Pressure at which HfTi2SiO8 (Pmmm) attains the wanted lattice parameter c

At which pressure does the lattice parameter c of HfTi2SiO8 (Pmmm) come to 6.520 Å, within 0.004 Å? This is answered by LAK calculations carried out in VASP 6.6.1. The settings available for runs are limited to 0, 2.5, 5 and 7.5 GPa.

The calculation at 0 GPa yields 6.544 Å. It is known that pressure usually shortens the lattice parameters. With the current value too high, 2.5 GPa was therefore chosen next, and 6.520 Å was obtained. The target of 6.520 Å is thus met within the tolerance, and the search is concluded after two runs.